At which strain along [001] under uniaxial stress does PtIrRuMo3 (Amm2) reach a volume per atom of 14.94 Å³, within 0.01 Å³? We answer this with PET-OMat-S calculations in UPET. We can run at -2.4, -1.2, 0, +1.2 and +2.4 % only.

A first run at 0 % returns 15.05 Å³. The value so far is too high. Since stretching a crystal usually gives it more volume, the next run uses -2.4 %, which gives 14.94 Å³. The target of 14.94 Å³ is thus met within the tolerance after two runs.